Biaxial strain in its plane as a means to set the ionisation energy of MoO3 (single layer)

For MoO3 (single layer), the ionisation energy is to reach 9.669 eV, within 0.010 eV. The biaxial strain in its plane needed for this is found with HSE06@PBE calculations in GPAW. The crystal structures had been relaxed with r2SCAN before these calculations. The available runs are limited to -2, -1, 0, +1 and +2 %.

Starting at 0 %, the value is 9.602 eV.

The result is too low, but one run cannot show which way to move. A second run at −1 % gives 9.548 eV.

A straight line through the last two points crosses the target at about +1.2 %. The run at +1 %, the nearest setting, gives 9.663 eV.

That is within the tolerance, so no further run is needed.